# How a crystal with a target longitudinal speed of sound is picked out from crystals that contain arsenic

The question is which of 8 crystals that contain arsenic has a longitudinal speed of sound of 6.1 km/s, within 0.1 km/s. It is answered by calculating the longitudinal speed of sound of the candidates one by one, with MACE-MPA-0 in MACE 0.3.16.

Before the search is started, the known values of mean nearest-neighbour distance for the candidates are listed, taken from earlier calculations.

```
candidate      structure  mean nearest-neighbour distance (Å)
AlGa3InAs5            C2                                 2.51
Li2TaAsO6            R-3                                 1.90
Al2BSb2As             Cm                                 2.31
GaB3As4             P3m1                                 2.13
Ga4In4Sb3As5        P3m1                                 2.62
TaCrWAsP2             Cm                                 2.45
Al2GaIn3As4P2         C2                                 2.50
Ga2In2SbAs2P          Pm                                 2.54
```

Earlier results for crystals that contain arsenic show that those with a larger mean nearest-neighbour distance mostly have a lower longitudinal speed of sound. This is used to guide the choice of the next candidate.

A value of 4.1 km/s is obtained for Ga2In2SbAs2P, the first candidate. The value is too low. The next candidate is therefore GaB3As4, whose mean nearest-neighbour distance of 2.13 Å is smaller, and 5.6 km/s is found for it. This result is too low, so a crystal with a smaller mean nearest-neighbour distance is chosen next: Li2TaAsO6, whose mean nearest-neighbour distance is 1.90 Å. It gives 7.0 km/s. Here a search is seen to end without a result. The guiding rule and the values obtained so far suggest that the wanted mean nearest-neighbour distance lies between 1.90 Å and 2.13 Å. However, no remaining candidate has a mean nearest-neighbour distance in this window, so no further run is made. The closest value, 5.6 km/s, belongs to GaB3As4.